### Reaching a chosen mean nearest-neighbour distance in CaF2 (Pnma) by adjusting thickness of a film with (001) faces

Calculations with PET-MAD-S 1.6 in UPET are used to determine the thickness of a film with (001) faces at which the mean nearest-neighbour distance of CaF2 (Pnma) comes to 2.2790 Å, within a tolerance of 0.0020 Å. Runs can be made at 3.5, 7, 10.4 and 13.9 Å, but not at values in between or beyond these.

We begin at 7 Å, where the calculation yields 2.2427 Å.

The result is too low, but a single run leaves the direction open. A second calculation at 13.9 Å gives 2.2778 Å.

This meets the target of 2.2790 Å within the tolerance, and so the search is finished.